Which of 11 crystals that contain tellurium has a band gap of 1.1 eV, within 0.1 eV? The band gap is calculated with PBE in GPAW 26.7.0, one candidate at a time. Earlier calculations have already determined the formation energy of each candidate. These values are listed here.

| candidate | structure | formation energy (eV/atom) |
|---|---|---|
| ZnBeTeSe | R3m | −0.561 |
| CuSbTeSe | P3m1 | −0.047 |
| BiSbTe2Se | Imm2 | −0.031 |
| LaAuTe2 | R-3m | −0.791 |
| MnGe3Te4 | Cmmm | −0.064 |
| Mg3Cd5Te8 | Pm | −0.617 |
| ScAlCdTe4 | I-4 | −0.621 |
| MgTiCu2Te4 | I-4 | −0.404 |
| GeTe | NiAs type | −0.027 |
| Cd4TeSe2S | Pmm2 | −0.582 |
| Au6TeSCl2 | C2 | 0.076 |

For crystals that contain tellurium, earlier results suggest that a higher formation energy usually comes with a smaller band gap, so the choice follows that trend.

For BiSbTe2Se, chosen first, the result is 0.0 eV.

A candidate with a lower formation energy should bring the value up. The next one is ScAlCdTe4, whose formation energy is −0.621 eV/atom, and it gives 1.2 eV.

This matches the target of 1.1 eV within the tolerance. The crystal sought has been found.